# Finding the pressure that gives NaLaTi2O6 (Pmm2) a desired band gap

We ask at which pressure the band gap of NaLaTi2O6 (Pmm2) reaches 2.008 eV, within 0.005 eV, and answer this with LDA calculations in VASP. Runs are available at 0, 2.5, 5, 7.5 and 10 GPa and at no other settings.

The first run, at 0 GPa, gives 1.932 eV. Because the first run was already at a limit of the range and came out too low, the remaining choices all fall on one side. 2.5 GPa was next in line and produced 1.961 eV. A straight line through the last two runs reaches the target at about 6.6 GPa. The nearest available setting is 7.5 GPa, which gives 2.011 eV. The result falls within the tolerance, so this setting is the one we keep.